The question here is at which pressure the elastic constant C44 of LiH (rock salt) reaches 69.37 GPa, within 0.90 GPa. We'll answer it with LDA calculations in Quantum ESPRESSO. The runs are limited to 0, 5, 10 and 20 GPa, with nothing in between.

The first run, at 0 GPa, gives 51.50 GPa. Here the first run already used the outermost setting and landed too low. With only one side left to try, we take 5 GPa, and the result is 57.45 GPa. We're getting closer, but we need to go further. At 10 GPa we get 62.19 GPa. From a straight line through the last two runs, the target should be around 17.6 GPa. We run at 20 GPa, the nearest available setting, and get 69.65 GPa. This is close enough to 69.37 GPa, within the tolerance, so the search is done after four runs.